Among 8 crystals that contain antimony, which one reaches a minimum direct gap of 0.55 eV, within 0.10 eV? We calculate the minimum direct gap with HSE06+D3(BJ) in the unnamed plane-wave code, candidate by candidate. The atomic positions and cells had already been relaxed with PBEsol. The mean atomic mass is available for all candidates:

```
candidate          mean atomic mass (u)
In5SbAs2P2 (Imm2)                    91
AlGa2SbP2 (Imm2)                     58
B3Sb2P (P3m1)                        51
Al5SbAs2P2 (Imm2)                    47
Li4CuAuSb2 (R3m)                     66
TaSbO5 (Pm)                          55
La2TaSbO8 (Cm)                       59
Ga5SbAs2P2 (Imm2)                    68
```

We know something from earlier results. In crystals that contain antimony, the minimum direct gap is mostly smaller when the mean atomic mass is higher. The search uses this.

We calculate TaSbO5 first. Its minimum direct gap is 3.71 eV.

The result is too high. In5SbAs2P2 has a higher mean atomic mass, namely 91 u. It comes out at 0.55 eV.

This crystal is the one sought. The search took two runs.